Question: which of 15 crystals of space group P-4m2 has a volume per atom of 18.30 Å³, within 0.80 Å³? We calculate the volume per atom one candidate at a time, using MS2 in VASP. Known values of mean atomic mass for the candidates:

| candidate | mean atomic mass (u) |
|---|---|
| AlInAs2 | 72.9 |
| HgSnSe2 | 119.3 |
| CdPbS2 | 95.9 |
| ZnCdSe2 | 83.9 |
| CdHgS2 | 94.3 |
| GaAlSb2 | 85.1 |
| Hg2SeS | 128.1 |
| Hf3NbO8 | 63.0 |
| Ga2SbP | 73.0 |
| MgHgSe2 | 95.7 |
| Cd2SeS | 84.0 |
| GaInP2 | 61.6 |
| HgPbSe2 | 141.4 |
| GaAlP2 | 39.7 |
| ScAlN2 | 25.0 |

Earlier results for crystals of space group P-4m2 show a trend. Those with a higher mean atomic mass mostly have a larger volume per atom. We use this to guide the choice.

We start with Cd2SeS. The result is 27.01 Å³.

This is too high. So we pick a crystal with a lower mean atomic mass: GaAlP2, at 39.7 u. It gives 20.29 Å³.

Drawing a straight line through the last two results gives a mean atomic mass of about 26.6 u. We pick ScAlN2, whose mean atomic mass of 25.0 u is closest. It gives 12.43 Å³.

The mean atomic mass range left open by the search is 25.0 u to 39.7 u. This range follows from the results so far and the rule used to pick candidates. There are no untried candidates inside it. The search therefore ends here, after three runs. Of the crystals tried, GaAlP2 came closest with 20.29 Å³.